The defect formation energy of 13 aluminium vacancies in crystals that contain arsenic is not yet known. One with 3.201 eV, within 0.080 eV, is wanted. They are calculated one at a time with PBE in VASP.

The table below gives the outward shift of the neighbours of each candidate, taken from earlier calculations.

<table>
<tr><th>candidate</th><th>crystal structure</th><th>defect</th><th>mean outward shift of neighbours (Å)</th></tr>
<tr><td>Al3GaAs2P2</td><td>Pmm2</td><td>Al vacancy (site 2 of 3), cell of 31 atoms</td><td>0.300</td></tr>
<tr><td>Al3SbAs2</td><td>P3m1</td><td>Al vacancy (site 3 of 6), cell of 35 atoms</td><td>−0.229</td></tr>
<tr><td>AlIn2SbAs2</td><td>Imm2</td><td>Al vacancy, cell of 29 atoms</td><td>−0.245</td></tr>
<tr><td>Al6SbAs5</td><td>P3m1</td><td>Al vacancy (site 4 of 6), cell of 35 atoms</td><td>−0.248</td></tr>
<tr><td>Al5AsP4</td><td>R3m</td><td>Al vacancy (site 3 of 5), cell of 29 atoms</td><td>−0.085</td></tr>
<tr><td>Al2In3Sb2As3</td><td>R3m</td><td>Al vacancy (next to 3 As and 1 Sb), cell of 29 atoms</td><td>−0.017</td></tr>
<tr><td>Al2Ga2AsP3</td><td>Pmm2</td><td>Al vacancy, cell of 31 atoms</td><td>−0.096</td></tr>
<tr><td>AlInAsP</td><td>R3m</td><td>Al vacancy, cell of 27 atoms</td><td>−0.108</td></tr>
<tr><td>CaAl2InAs</td><td>P3m1</td><td>Al vacancy (4-fold site), cell of 29 atoms</td><td>−0.361</td></tr>
<tr><td>Al4SbAsP2</td><td>P-42m</td><td>Al vacancy, cell of 31 atoms</td><td>−0.232</td></tr>
<tr><td>Al2Ga3SbAs4</td><td>R3m</td><td>Al vacancy (next to 4 As), cell of 29 atoms</td><td>−0.149</td></tr>
<tr><td>Al3Ga3As5N</td><td>Pmm2</td><td>Al vacancy (site 3 of 3), cell of 23 atoms</td><td>−0.146</td></tr>
<tr><td>Al8AsP7</td><td>R3m</td><td>Al vacancy (site 4 of 8), cell of 47 atoms</td><td>−0.005</td></tr>
</table>

For aluminium vacancies in crystals that contain arsenic, earlier results link outward shift of the neighbours and defect formation energy. A larger outward shift of the neighbours usually comes with a higher defect formation energy. The next candidate is chosen on this basis. First comes the Al vacancy in CaAl2InAs, with a defect formation energy of −0.234 eV. This is below the target. A candidate with a larger outward shift of the neighbours is needed, and the Al vacancy in Al8AsP7 (−0.005 Å) is chosen. It gives 5.125 eV. Joining the last two results with a straight line gives a target outward shift of the neighbours of about −0.133 Å. Next is the Al vacancy in Al3Ga3As5N, the closest left at −0.146 Å. It gives 3.474 eV. A straight line through the last two results reaches the target at an outward shift of the neighbours near −0.169 Å. The closest candidate still left is the Al vacancy in Al2Ga3SbAs4 (−0.149 Å), which gives 3.347 eV. The result is above the target, so a crystal with a smaller outward shift of the neighbours comes next. This is the Al vacancy in Al3SbAs2, with −0.229 Å. Its result is 3.245 eV. This crystal is the one sought. No further candidates need checking.